For CdS (zinc blende), the share of S replaced by Se is sought at which the lattice parameter a equals 6.1398 Å to within 0.0100 Å. The runs are done with PET-OMat-S in UPET. Runs are available only at 0, 25, 50, 75 and 100 %.

The run at 0 % comes first and gives 5.9363 Å. An end-of-range setting was used first. Its value was too low, and only one direction was left open. The next run, at 50 %, gave 6.0717 Å. A straight line through the last two runs reaches the target at about 75 %. The nearest available setting, 75 %, gives 6.1397 Å. This lies within the tolerance of the target, so the search ends.